The task is to find a biaxial strain in the (0001) plane for Rh2O3 (R-3c). At that biaxial strain in the (0001) plane, the minimum direct gap should be 0.695 eV, within 0.009 eV. Calculations with PBE in the unnamed code answer this. The settings at which a calculation may be performed are restricted to -0.8, 0, +0.8 and +1.6 %.

The first result is 0.831 eV. It comes from the run at 0 %. This is too high. One run does not show which way to go. So the second run is at +0.8 %. It gives 0.782 eV. Draw a straight line through the last two results. It meets the target near +2.22 %. The closest setting is +1.6 %, which gives 0.700 eV. The target is 0.695 eV, and this is within the tolerance. We stop here.